### Search over pressure for a target Fermi velocity in Ru (hcp)

At which pressure does the Fermi velocity of Ru (hcp) reach 6.773 ×10⁵ m/s, within 0.006 ×10⁵ m/s? Calculations with PBE in CP2K answer this. Structures used here were relaxed beforehand with PBEsol. At settings other than 0, 2, 4 and 6 GPa, no runs can be done.

First run: 2 GPa, giving 6.689 ×10⁵ m/s. That is too low, and one run does not show which way to go, so a second run follows at 6 GPa. It gives 6.773 ×10⁵ m/s. This falls within the tolerance, so the search for 6.773 ×10⁵ m/s ends with two runs.